The search seeks, among 13 crystals that contain germanium, one with a mean nearest-neighbour distance of 2.22 Å to within 0.03 Å, calculating each candidate in turn with PBEsol in GPAW. The mean atomic mass of each candidate is already known:

| candidate | mean atomic mass (u) |
|---|---|
| Ge4Te2SeS (Cm) | 82.1 |
| Ge3C (Pmn2_1) | 57.5 |
| SiGe8Sn6C5 (Pm) | 69.1 |
| CsGeCl3 (R3m) | 62.4 |
| Ge5Sn3 (P-43m) | 89.9 |
| Ta2NbGe6 (C222) | 99.0 |
| TiWGe2 (P4mm) | 94.2 |
| La2Ru6SiGe3 (P-6m2) | 94.2 |
| Ge9Sn2C (Cm) | 75.3 |
| GeO2 (Fd-3m) | 34.9 |
| Si5Ge2C3 (Cm) | 32.2 |
| HfGe (P-3m1) | 125.6 |
| NiGe2 (fluorite) | 68.0 |

In earlier results for crystals that contain germanium, those with a higher mean atomic mass mostly showed a larger mean nearest-neighbour distance. Candidates are chosen with this in mind.

Starting with Si5Ge2C3, the result is 2.00 Å.

Too low, so the search turns to a higher mean atomic mass, choosing Ge3C (57.5 u), which gives 2.02 Å.

To raise the result, Ge9Sn2C, with a higher mean atomic mass of 75.3 u, is calculated next: 2.31 Å.

From the last two results, a linear estimate gives a mean atomic mass of about 69.8 u. The closest candidate left is SiGe8Sn6C5 (69.1 u), which gives 2.22 Å.

This crystal is therefore the one sought, and the search ends.